Aim: among 11 crystals of space group Cm that contain sulfur, find one with a linear thermal expansion coefficient at 300 K of 19.0 ×10⁻⁶/K (tolerance 0.6 ×10⁻⁶/K). Each candidate is calculated in turn with PBEsol, using VASP 6.6.1. Formation energy for each candidate, from earlier calculations:

```
candidate  formation energy (eV/atom)
Cd4SeS3                       -0.6005
Y2Tl2Te3S                     -1.1398
Cd4TeS3                       -0.5253
CdHg3S4                       -0.2828
Y2Tl2TeS3                     -1.3768
Cd4Te3S                       -0.4070
Cd2SeS                        -0.5839
Cd4Se3S                       -0.5695
Zn3CdS4                       -0.7449
Cd3HgS4                       -0.5069
CdHgS2                        -0.3935
```

In earlier results for crystals of space group Cm that contain sulfur, a smaller linear thermal expansion coefficient at 300 K was mostly found together with a higher formation energy. This steers the choice.

Run 1: Cd3HgS4, with a linear thermal expansion coefficient at 300 K of 2.7 ×10⁻⁶/K. That is below the target. Moved to a lower formation energy with Y2Tl2TeS3, at -1.3768 eV/atom. Result: 19.3 ×10⁻⁶/K. Match found: this is the crystal that was looked for. Search closed.